Task: find which of 13 crystals of three elements has a refractive index of 2.9 within 0.1, calculating the refractive index with EV93 in VASP 6.6.1 for one candidate at a time. The geometries come from an earlier relaxation with r2SCAN. Each candidate's minimum direct gap, taken from earlier calculations, is listed below.

\begin{tabular}{lrr}
\hline
candidate & structure & minimum direct gap (eV) \\
\hline
LiAlS2 & I-42d & 4.284 \\
ZnSnO3 & R3c & 1.726 \\
AlAgS2 & P3m1 & 2.325 \\
MgAl2Se4 & I-42m & 2.775 \\
AlAgO2 & P3m1 & 2.097 \\
LiTaO3 & R3c & 4.140 \\
MgGa2Se4 & I-42m & 1.788 \\
MgSiAs2 & I-42d & 1.617 \\
Al2GeSe & I-42d & 1.794 \\
Sr3Ta2O8 & R-3m & 4.994 \\
LiInS2 & I-42d & 2.889 \\
LaAgO2 & P6\_3/mmc & 3.357 \\
LiGaS2 & I-42d & 3.713 \\
\hline
\end{tabular}

Earlier results for crystals of three elements show that those with a larger minimum direct gap mostly have a lower refractive index. This guides the choice.

1. For LaAgO2, tried first, the refractive index comes out at 2.1.
2. Too low. Next is MgSiAs2, whose minimum direct gap is smaller (1.617 eV). Result: 3.0.

This is the crystal sought. The search took two runs.